**Picking out a crystal of wanted energy above the bulk from sheets that contain nitrogen**

Among 9 sheets that contain nitrogen, we look for an energy above the bulk of 0.526 J/m² within 0.020 J/m². Candidates are run one after another with r2SCAN+D3(BJ) in VASP. Earlier calculations give the layer spacing of each candidate, listed below.

```
candidate         form  layer spacing (Å)
SnH4N2F2      2 layers              4.843
ZrHf2TiBr4N4  2 layers              8.610
AgNO2         3 layers              3.344
ZrBrN         3 layers              8.722
W2N3          3 layers              7.713
ZrIN          2 layers              9.508
B4PN3         3 layers              3.908
B2AsN         2 layers              4.522
ZrNCl         2 layers              9.221
```

Earlier results for sheets that contain nitrogen show that those with a larger layer spacing mostly have a lower energy above the bulk. This guides the choice of candidates.

Starting from ZrIN, the calculated energy above the bulk is 0.248 J/m². Below target, so we choose a smaller layer spacing. SnH4N2F2 (4.843 Å) gives 0.537 J/m². This crystal is the one sought, so the search ends after two runs.